## Biaxial strain in its plane needed for a chosen electron affinity in ZrHfS4 (single layer)

We looked for the biaxial strain in its plane at which the electron affinity of ZrHfS4 (single layer) comes to 4.62 eV, allowing a tolerance of 0.02 eV. Each run used PBE0@PBE in GPAW 26.7.0. Be aware that the structures were not relaxed with the same method. The relaxation was done earlier with r2SCAN. Bear in mind that we can only look at -3, -1.5, 0, +1.5 and +3 %, since those are the settings for which runs can be done here.

At 0 %, the starting point, the result is 4.43 eV. The value is below the target. With only one point the direction is not yet known, so we tried -3 % next and got 4.61 eV. That is close enough to the target of 4.62 eV, and the search ends.